Screening films that contain hafnium for a target electron affinity

Calculations with HSE06@PBE in GPAW, done for one candidate at a time, are used to find which of 11 films that contain hafnium has an electron affinity of 3.1 eV, within 0.1 eV. Before these calculations, all structures had been relaxed with PBEsol.

Earlier calculations give the following values of band gap for the candidates.

| candidate | crystal structure | film | band gap (eV) |
|---|---|---|---|
| HfNF(110) | half-Heusler | 5.4 Å | 4.0 |
| Y2HfSiO7(010) | Cm | 4.6 Å | 4.7 |
| Hf3Sn3Se4O8(010) | – | 7 Å, Se at the surface | 1.4 |
| ZrHfS4(010) | P2_1/c | 12.5 Å | 1.9 |
| HfSiO4(010) | Cmmm | 16.3 Å | 3.3 |
| Hf5Se2O8(100) | – | 12 Å, Se at the surface | 1.3 |
| Hf3Sn3S4O8(010) | – | 7 Å, S at the surface | 2.2 |
| Hf2In2O7(010) | C2/m | 4.5 Å | 4.1 |
| BaLaHfBiO6(001) | – | 9 Å, Bi at the surface | 4.2 |
| Zr3Hf2O10(001) | – | 8 Å, Hf at the surface | 5.1 |
| Hf3Sn2O10(100) | – | 9 Å, Sn at the surface | 1.9 |

Guiding the choice is a trend seen in earlier results for films that contain hafnium: a larger band gap mostly goes with a smaller electron affinity. A first calculation, for Hf3Sn3S4O8(010), yields an electron affinity of 5.0 eV. Since the result is too high, the next candidate has a larger band gap. Hf2In2O7(010), with 4.1 eV, gives 3.7 eV. Next is Zr3Hf2O10(001), with a band gap of 5.1 eV, closest among the remaining candidates to the estimate of 5.0 eV from a straight line through the last two results. It gives 1.5 eV. According to a straight line through the last two results, the target corresponds to a band gap near 4.4 eV. BaLaHfBiO6(001), whose band gap of 4.2 eV is closest among those left, yields 2.1 eV. For a target of 3.1 eV, the expected band gap range is 4.1 eV to 4.2 eV, given the results so far and the rule that steered the search. Among the candidates not yet tried, none lies in it. The closest computed value is 3.7 eV, belonging to Hf2In2O7(010).